### WSiGeO6 (P2): search over biaxial strain in the (010) plane for a target strain normal to the plane

Calculations with rev-vdW-DF2 in VASP were used to find the biaxial strain in the (010) plane that brought the strain normal to the plane of WSiGeO6 (P2) to -1.953 %, within 0.200 %. Settings available for the runs: -1.6, -0.8, +0.8 and +1.6 %. Nothing in between could be run.

Run 1 was made at +0.8 % and gave -1.014 %. Since the value was too high and a crystal that is stretched in a plane usually gets thinner across it, the setting was moved to +1.6 %. That run gave -2.039 %. This result was close enough to the target of -1.953 %, within the tolerance, and the search was finished. An interpolation between the runs put the exact value of -1.953 % at about +1.533 %.